## Search among crystals of three elements for a given mean nearest-neighbour distance

Which of 14 crystals of three elements has a mean nearest-neighbour distance within 0.030 Å of 2.462 Å? Candidates are calculated one by one with PBEsol in Quantum ESPRESSO.

Each candidate's mean atomic mass is known beforehand and is given in the table below.

| candidate | structure | mean atomic mass (u) |
|---|---|---|
| NiCu2Ir | P4mm | 94.5 |
| TiPbN2 | P4/nmm | 70.8 |
| NaBrO3 | P2_13 | 30.2 |
| NaNbO3 | R-3 | 32.8 |
| AlCuPt2 | P4/mmm | 120.2 |
| NbMnO4 | Cmmm | 35.3 |
| Zn5HgS6 | Pm | 60.0 |
| Al7GaP8 | R3m | 31.6 |
| Fe3Co2Ni7 | P-4m2 | 58.0 |
| Zn3BeSe4 | P-43m | 65.1 |
| NbAl2Ni | I-4m2 | 51.4 |
| CaHgBi | half-Heusler | 149.9 |
| Al3RhIr2 | P4/mmm | 94.7 |
| Na4Br2O | I4/mmm | 38.3 |

Among crystals of three elements, a higher mean atomic mass has mostly gone with a larger mean nearest-neighbour distance in earlier results. The choice of candidates follows this trend.

Al7GaP8 is calculated first and gives 2.365 Å. Since the value is below the target, a crystal with a higher mean atomic mass is chosen next. This is Na4Br2O (38.3 u), which gives 2.446 Å. With this result the target of 2.462 Å is met, and the search stops after two runs.